We look for the thickness of a film with (010) faces that brings the mean nearest-neighbour distance of SiC (Cm) to 1.7192 Å, with a tolerance of 0.0020 Å. The calculations use PBE as implemented in VASP 6.6.1. We can run calculations at 4.2, 5.6, 7 and 8.4 Å, and at no other settings.

The search begins at 5.6 Å, with a result of 1.6876 Å. Since the result is too low and the direction is not yet known, a second run at 8.4 Å is needed. It yields 1.7201 Å. This is close enough to the target of 1.7192 Å, within the tolerance, and the search ends after two runs.